Which of 12 crystals that contain bismuth has a formation energy of -2.60 eV/atom, within 0.10 eV/atom? The formation energy is calculated with PBE in CP2K, one candidate at a time.

Known mean nearest-neighbour distance of the candidates, from earlier calculations, is listed below.

```
candidate,structure,mean nearest-neighbour distance (Å)
Ca2NbBiO6,I4/m,2.1291
AlInBiAs,Pmm2,2.6571
KZr2BiO6,Pmm2,2.1588
ScBiO3,I4/mcm,2.1636
Ba2NbBiO6,P4/mmm,2.2817
AlNiPdBi,Pmn2_1,2.6080
LaV2BiO8,I-4m2,1.8525
Sr4NbBiO8,C2/m,2.2027
GaCuBiI,P6_3mc,2.6133
Sr2NbBiO6,P4/mmm,2.2562
AlB3Bi2As2,Cm,2.2198
InBi,NiAs type,3.1884
```

Earlier results show a pattern for crystals that contain bismuth. Those with a larger mean nearest-neighbour distance mostly also have a higher formation energy, which guides the next pick.

1. The first candidate is Ba2NbBiO6. Its formation energy comes out at -2.32 eV/atom.
2. Too high. Next comes Sr4NbBiO8, with a smaller mean nearest-neighbour distance of 2.2027 Å, giving -2.44 eV/atom.
3. Too high, so next is ScBiO3, with its smaller mean nearest-neighbour distance (2.1636 Å). It comes out at -2.14 eV/atom.
4. ScBiO3 goes the wrong way despite its mean nearest-neighbour distance. Other factors count too, and the search continues. Since the value is too high, we picked KZr2BiO6, which has a smaller mean nearest-neighbour distance of 2.1588 Å. The result is -2.60 eV/atom.

Target met: KZr2BiO6 gives -2.60 eV/atom, after four runs.